My goal was a lattice parameter a of 2.7081 Å for Ru (hcp), within 0.0020 Å, by adjusting the pressure. I did the calculations in tblite 0.8.0 at the GFN1-xTB level. Runs are possible only at 0, 3, 6 and 9 GPa.

I started at 3 GPa and got 2.7196 Å. The value so far was too high. Since pressure usually shortens the lattice parameters, I knew which side to go to, and the next run at 9 GPa gave 2.6968 Å. The last two runs, joined by a straight line, point to about 6.0 GPa. I went with 6 GPa, the closest I could do, which gave 2.7078 Å. That falls within the tolerance, so I did not need further runs. It took three runs in all.

Below are all the runs I just described, in the order I made them.

| pressure (GPa) | a (Å) |
|---|---|
| 3 | 2.7196 |
| 9 | 2.6968 |
| 6 | 2.7078 |